I searched for the strain along [001] under uniaxial stress at which the band gap of LaLuAl2O6 (I-42m) is 3.57 eV, give or take 0.02 eV, using PBE in VASP. Runs are possible at 0, +1.2, +2.4 and +3.6 % and at no setting in between.

I started at 0 %, which gave 3.91 eV. After the first result came back too high at an end of the range, the search could only go one way. +2.4 % was next in line and returned 3.69 eV. The last two runs, joined by a straight line, point to roughly +3.7 %. I used +3.6 %, the closest available, and it gave 3.58 eV. Since that falls inside the tolerance, no further runs were needed. In total it took three runs.